## A crystal with the wanted estimated Vickers hardness among crystals that contain phosphorus

Which of these 13 crystals that contain phosphorus has an estimated Vickers hardness of 8.15 GPa, within 0.20 GPa? The estimated Vickers hardness is calculated with PET-OMAD-S+D3(BJ) in UPET 0.3.1, one candidate at a time. Earlier calculations have already provided the volume per atom for all candidates. They are:

```
candidate           volume per atom (Å³)
Al4SbAsP2 (Cm)                      22.3
Al4AsP3 (Amm2)                      20.5
Al2In2SbAs2P (P1)                   25.2
Al3SbAsP (Imm2)                     23.2
Al4B4SbAsP6 (Imm2)                  16.3
Al2Ga4PN5 (C2)                      12.2
Al5GaAs2P4 (Cm)                     20.6
Ga3SbAsP (Imm2)                     22.8
Al3GaAs2P2 (Pm)                     21.0
GaP (zinc blende)                   19.5
Ga2AsP (P3m1)                       20.7
AlIn3P4 (P-4m2)                     23.4
In3SbAsP (Imm2)                     28.3
```

Earlier results for crystals that contain phosphorus show that those with a larger volume per atom mostly have a lower estimated Vickers hardness. This helps decide which candidate to try next.

The first candidate is In3SbAsP, with an estimated Vickers hardness of 3.31 GPa. Since that is too low, we pick GaP, whose volume per atom is smaller at 19.5 Å³. Its result is 6.88 GPa. A straight line through the last two results puts the target at a volume per atom of about 16.4 Å³. Of the crystals left, Al4B4SbAsP6 comes nearest (16.3 Å³) and gives 8.03 GPa. This crystal is the one we were after, and the search ends.